At which pressure does CoRuSi4 (R-3m) attain a volume per atom of 13.80 Å³, to within 0.08 Å³? This was determined from MACE-MPA-0 calculations performed with MACE. Calculations are available only at the following settings: 0, 5, 10 and 20 GPa.

At 0 GPa, the calculation gives 14.04 Å³.

Because pressure lowers the volume per atom, a value that is too high indicates on which side the target lies. The next run was therefore made at 5 GPa and yielded 13.65 Å³.

The search ends without a setting that meets the tolerance. The target of 13.80 Å³ falls between the results obtained at 0 GPa and 5 GPa, which are adjacent among the available settings. The nearest value, 13.65 Å³, belongs to 5 GPa. A straight line between the two results would reach the target at about 3.1 GPa.